Goal: find which of 11 crystals that contain oxygen has a band gap of 3.7 eV, within 0.2 eV. We calculate the band gap one candidate at a time with PBE in VASP 6.6.1. For a start, here is the formation energy of each candidate from earlier calculations.

```
candidate  structure  formation energy (eV/atom)
NbCrS2O2        Cmmm                     −1.4176
ZnFeNiO4        Imma                     −1.1772
MgO            Pm-3n                     −2.5962
VPO4            Cmcm                     −2.2377
LiNbSO          Pmm2                     −1.5112
Na2GaCoO4      P-3m1                     −1.5547
La2MoO6        I-42m                     −2.9329
Li2CO3      P6_3/mcm                     −1.8734
LuTaSi2O8        I-4                     −2.9286
WMoO4         P2_1/c                     −1.8927
Sc2O3           R-3c                     −3.5217
```

In earlier results for crystals that contain oxygen, those with a higher formation energy mostly showed a smaller band gap. So we lean on the formation energy when choosing.

Run 1 is VPO4, and the band gap comes out as 0.0 eV. Below target. Next is Sc2O3, with a lower formation energy (−3.5217 eV/atom). Result: 4.1 eV. The last result is above the target, so the search moves to a higher formation energy. La2MoO6, with −2.9329 eV/atom, gives 3.6 eV. So this crystal is the one the search was after. Done after three runs.